## Identification of a crystal with a specified density among crystals that contain tin

Among 11 crystals that contain tin, a crystal with a density of 17.1 g/cm³ (tolerance 0.3 g/cm³) was sought. Each candidate was calculated in turn with HSE06 in the unnamed plane-wave code.

Known values of the mean atomic mass for the candidates are tabulated below.

| candidate | mean atomic mass (u) |
|---|---|
| ZnSnO3 (R3c) | 46.4 |
| Co2SnPb3 (Fmm2) | 143.0 |
| ZnAg2SnS4 (I-42m) | 66.0 |
| Au7Sn (Fm-3m) | 187.2 |
| CaSnF6 (Fm-3m) | 34.1 |
| Co2IrSn3 (Cmmm) | 111.0 |
| CuAuSn (R-3m) | 126.4 |
| GeSnC2 (P-4m2) | 53.8 |
| BaSn2 (CdI2 type) | 124.9 |
| InCu4Sn2Sb (I4/mmm) | 91.0 |
| AlCu2Sn3 (Fmm2) | 85.0 |

Among crystals that contain tin, earlier data showed mean atomic mass and density mostly rising together: a higher mean atomic mass usually meant a higher density. Candidates were picked accordingly.

The initial candidate, InCu4Sn2Sb, yielded a density of 7.6 g/cm³.

Since the value fell short of the target, Au7Sn was chosen for its higher mean atomic mass of 187.2 u. The result was 17.1 g/cm³.

The requirement was met, and no further crystals were examined.